Strain along [0001] under uniaxial stress required for a target minimum direct gap in Ga3InO6 (R3)

Which strain along [0001] under uniaxial stress brings the minimum direct gap of Ga3InO6 (R3) to 1.99 eV, within 0.01 eV? PBE+D3(BJ) calculations in SIESTA 5.4.2 are made at several settings to find out. Runs are available only at -1.2, 0, +1.2 and +2.4 %.

The search starts at 0 %, which gives 1.94 eV. This is too low, and one run does not show which way to go. A second run at +2.4 % gives 1.80 eV. By a straight line through the two latest values, the target lies at about -0.9 %. At -1.2 %, the nearest setting, the result is 1.99 eV. The target is reached at -1.2 %, with 1.99 eV. In total, three runs were needed.